A search through crystals that contain aluminium for a given effective electron mass

Which of 16 crystals that contain aluminium has an effective electron mass of 0.398 mₑ, within 0.010 mₑ? We calculate the effective electron mass for one candidate at a time. Each run uses PBE in VASP. We start from known values. The table shows the band gap of each candidate, taken from earlier calculations.

| candidate | structure | band gap (eV) |
|---|---|---|
| Al2GaSbAs2 | I-4m2 | 0.74 |
| Al2GaAsN2 | P2_1 | 1.98 |
| Al4SbAs3 | P-43m | 0.72 |
| AlGaIn2P4 | R3m | 0.82 |
| AlGa3In2P6 | Cm | 1.03 |
| Al4SbAs2P | Amm2 | 0.68 |
| RbAlO2 | Fd-3m | 3.36 |
| Ta3Al3N8 | R-3m | 1.36 |
| TiAl2PbO6 | R32 | 0.88 |
| ScAl2GaO6 | Cm | 3.44 |
| AlIn3O6 | R32 | 1.57 |
| Al2InSbAs2 | Cm | 0.58 |
| Al2GaIn3As3P3 | P31m | 0.35 |
| AlGa5As5P | P3m1 | 0.49 |
| YAl2InN4 | Cmmm | 0.77 |
| Al2GaInO6 | P-3m1 | 2.47 |

Among crystals that contain aluminium, a larger band gap mostly goes with a larger effective electron mass. This is known from earlier results. It guides the choice of candidates. The first candidate is Al2GaInO6. Its effective electron mass comes out as 0.272 mₑ. We are below the target. Next is RbAlO2, with a larger band gap of 3.36 eV. Its result is 0.389 mₑ. The value agrees with 0.398 mₑ within the tolerance. So this crystal is the one we wanted.